# Strain along [111] under uniaxial stress as a means of setting the transverse strain of AlFeCo2 (Heusler)

The aim is to find the strain along [111] under uniaxial stress at which AlFeCo2 (Heusler) has a transverse strain of -0.30 %, to within 0.03 %. Calculations were carried out with PBEsol in the unnamed plane-wave code. Results can be obtained at -1.5, -0.75, +0.75 and +1.5 %, but not at intermediate or further settings.

A first calculation at +0.75 % gives a value of -0.15 %. The result up to this point is too high. Given that a crystal that is stretched in one direction usually shrinks across it, the setting +1.5 % is taken next, and it gives -0.30 %. This agrees with the target of -0.30 % within the tolerance, and the search ends after two runs.